Among 15 crystals of space group I-4m2, the one with a minimum optical phonon frequency of 52.4 cm⁻¹ is to be found, to within 4.0 cm⁻¹. The candidates are calculated one at a time in SevenNet with SevenNet-l3i5.

From earlier calculations, the bulk modulus is already available for every candidate. These values are shown below.

| candidate | bulk modulus (GPa) |
|---|---|
| ScTaSi2O8 | 229.9 |
| AlCuPt2 | 187.1 |
| Hf2TiNbN4 | 269.7 |
| LaTaGe2O8 | 162.1 |
| Al5In2P7 | 72.0 |
| GdPdRuSi2 | 144.7 |
| MgHg2Te3 | 34.0 |
| NbAlO4 | 170.3 |
| VGaSi2O8 | 218.3 |
| Zr2TiSiO8 | 194.9 |
| NdFeCoGe2 | 116.5 |
| Si3Ge5Sn2 | 66.4 |
| Zr2HfTiN4 | 258.9 |
| Al3P2N | 92.3 |
| YSc2Ga2N5 | 147.8 |

Among crystals of space group I-4m2, a higher bulk modulus has mostly been found together with a higher minimum optical phonon frequency in earlier results. The search is guided by this rule.

First, ScTaSi2O8 is calculated, and a value of 137.3 cm⁻¹ is found.

The value is too high. The next candidate is therefore Si3Ge5Sn2, whose bulk modulus of 66.4 GPa is lower, and 45.5 cm⁻¹ is found for it.

From the last two results, a straight line suggests a bulk modulus of about 78.7 GPa. The candidate closest to this is Al5In2P7, with 72.0 GPa, and a value of 55.1 cm⁻¹ is found.

With this crystal the target is reached, so no further candidates need to be calculated.